Of 10 crystals of three elements, one is sought whose maximum zone-centre phonon frequency without LO shift is 355.93 cm⁻¹, within 10.00 cm⁻¹. Runs use vdW-DF3-opt2 in Quantum ESPRESSO, one candidate after another.

The mean nearest-neighbour distance of every candidate is already known from earlier calculations. The values are these.

| candidate | structure | mean nearest-neighbour distance (Å) |
|---|---|---|
| La3MgO | Pm-3m | 2.7548 |
| AlGeTe3 | P-31m | 2.6146 |
| MgAl2Se4 | R-3m | 2.4103 |
| SrRu2O6 | P-31m | 2.0035 |
| Cd2SiO4 | I4/mmm | 1.9338 |
| MgZnS2 | P-4m2 | 2.3731 |
| GeSb2Te4 | R3m | 2.9844 |
| Zn2BeS3 | Imm2 | 2.1801 |
| MgGa2Se4 | R-3m | 2.4318 |
| PtIrSi | half-Heusler | 2.4477 |

Earlier results suggest a rule for crystals of three elements. Those with a larger mean nearest-neighbour distance mostly show a lower maximum zone-centre phonon frequency without LO shift, and the next candidate is picked accordingly. First candidate: Zn2BeS3. It gives 539.47 cm⁻¹. Since the value is too high, PtIrSi is chosen for its larger mean nearest-neighbour distance of 2.4477 Å. Its result is 357.24 cm⁻¹. Having found the crystal that meets the target, the search stops after two runs.